Finding a target bulk modulus among crystals that contain oxygen

Among 10 crystals that contain oxygen, we look for a bulk modulus of 64.51 GPa, within 5.00 GPa. Calculations with PBEsol+D3 in SIESTA test the candidates one after another. Each candidate has a known volume per atom. These values come from earlier calculations and are listed below.

| candidate | structure | volume per atom (Å³) |
|---|---|---|
| ZnO | rock salt | 9.40 |
| CdO | zinc blende | 16.22 |
| Ca3SnO | Pm-3m | 21.37 |
| ZnGa2O4 | spinel | 10.37 |
| Mg4SeO3 | Pm-3m | 12.54 |
| MgSn3O4 | Amm2 | 16.88 |
| AlCuO2 | R-3m | 9.79 |
| KBiO3 | R-3 | 17.30 |
| LiInO2 | R-3m | 10.81 |
| MgO | zinc blende | 12.09 |

Among crystals that contain oxygen, a larger volume per atom mostly goes with a lower bulk modulus. Earlier results show this. We use it to pick the next candidate.

For ZnGa2O4, the first candidate, the calculation gives 194.83 GPa. Above target, so the search turns to a larger volume per atom. Ca3SnO has 21.37 Å³ and gives 63.75 GPa. The result matches 64.51 GPa within the tolerance. The search among the crystals stops here.